### Locating the biaxial strain in the (0001) plane at which Hf5C2N3 (R-3m) attains a target density

For Hf5C2N3 (R-3m), we seek the biaxial strain in the (0001) plane that yields a density of 14.1 g/cm³ to within 0.1 g/cm³, by means of PBE calculations in VASP 6.6.1. The settings considered here are limited to -4.5, -3, -1.5 and 0 %.

A first run is performed at 0 % and gives 13.2 g/cm³. The present value is too low. Because stretching a crystal usually lowers its density, the appropriate next setting is -3 %, and this yields 13.8 g/cm³. The last two runs, joined by a straight line, indicate a setting of about -4.5 %. The nearest available choice is -4.5 %, returning 14.1 g/cm³. This value meets the target within the tolerance, and no further calculations are required.